Worked example: the pressure at which CdS (zinc blende) reaches a given minimum direct gap

We wish to know the pressure at which the minimum direct gap of CdS (zinc blende) comes to 1.08 eV, give or take 0.01 eV. Calculations with LDA, carried out in GPAW, will settle the question. The settings at which a run can be made are 0, 2, 4, 6 and 8 GPa, and none besides.

A first calculation at 0 GPa yields 0.94 eV. With the first run made at a limit of the range and its value too low, settings on only one side are left for consideration. 2 GPa is selected next. The result is 0.99 eV. Drawing a straight line through the two most recent results, we expect the target near 5.6 GPa. We therefore run at 6 GPa, the closest setting to hand, and obtain 1.08 eV. This lies within the tolerance, so we are finished after three runs.

The runs described above are listed in the table below, in the order in which they were carried out.

```
pressure (GPa)  minimum direct gap (eV)
0                                  0.94
2                                  0.99
6                                  1.08
```